Screening crystals that contain indium for a target minimum direct gap

I want to find, among 14 crystals that contain indium, one with a minimum direct gap of 2.50 eV, within 0.08 eV. I compute the candidates one after another with rSCAN in VASP. Before starting, I collect the known volume per atom of each candidate from earlier calculations in a table.

```
candidate  structure  volume per atom (Å³)
In2TeS          Fmmm                 30.21
AlIn3N4        P-43m                 14.09
Sc2AlInN4      I-4m2                 11.05
AlInCu2O4      P-3m1                 11.74
AlIn2P3        I-4m2                 23.76
LiInTe2        I-42d                 33.40
ScInN2         P-4m2                 15.01
Al3InSbP3       Pmm2                 23.73
InAgSe2        I-42d                 28.01
AlIn2Sb3       I-4m2                 33.22
ScAlInN3        Imm2                 10.82
In4As3P           Cm                 27.74
Ga3InAs4          Cm                 24.20
GaInN2         P-4m2                 13.35
```

Among crystals that contain indium, a larger volume per atom has mostly gone with a smaller minimum direct gap in earlier results. I let this guide my choice. Run 1: AlInCu2O4, with a minimum direct gap of 1.83 eV. The value is below the target. I move to ScAlInN3, whose volume per atom is smaller (10.82 Å³), and obtain 2.55 eV. The target of 2.50 eV is met by ScAlInN3, with 2.55 eV. This concludes the search after two runs.